Target: a longitudinal speed of sound of 4.481 km/s, within 0.100 km/s, among 16 crystals that contain germanium. Candidates are calculated one at a time with PET-OMat-S in UPET.

Previously calculated volumes per atom of the candidates are as follows.

| candidate | volume per atom (Å³) |
|---|---|
| AlFe2Co4Ge (P4/nmm) | 11.67 |
| Ge7C5 (R3) | 14.06 |
| CaCu2GeSe4 (I-42m) | 24.61 |
| Ge5C3 (P-43m) | 14.71 |
| NiSiGe (half-Heusler) | 14.51 |
| TiNiGePb (Pmn2_1) | 18.68 |
| Nb3Co3Si2Ge (P-6) | 13.84 |
| TiNbSiGe (Cm) | 16.19 |
| Si7Ge3Sn4 (Imm2) | 25.15 |
| Si3GeSn2 (P3m1) | 25.92 |
| Pt4SiGe (C2/m) | 16.41 |
| YHf3Mn3Ge6 (P6mm) | 17.84 |
| Ge2SnPbAs2P2 (Cm) | 22.56 |
| Al3Ni4Ge (Im-3m) | 12.11 |
| Ge3Sn2Pb2C (R3m) | 28.21 |
| InFe2Co4Ge (P4/nmm) | 12.56 |

Among crystals that contain germanium, a larger volume per atom mostly goes with a lower longitudinal speed of sound, according to earlier results. The search uses this.

First candidate: Ge5C3. Its longitudinal speed of sound is 6.580 km/s.

Too high. Next is CaCu2GeSe4, with the larger volume per atom of 24.61 Å³, giving 3.751 km/s.

The last two results, joined by a straight line, place the target near a volume per atom of 22.06 Å³. Ge2SnPbAs2P2, with 22.56 Å³, is closest of those left. Result: 3.442 km/s.

Against the rule of thumb, Ge2SnPbAs2P2 lies further from the target. So volume per atom does not decide alone. The search goes on. Since the result was too low, the next candidate was chosen with a smaller volume per atom. This was TiNiGePb (18.68 Å³), which gave 3.476 km/s.

The value is too low. TiNbSiGe, with a smaller volume per atom of 16.19 Å³, comes next and gives 5.717 km/s.

Linear estimate: target at volume per atom ≈ 17.56 Å³. The closest remaining candidate, YHf3Mn3Ge6 at 17.84 Å³, gives 4.466 km/s.

This is the crystal that was sought. The search ends.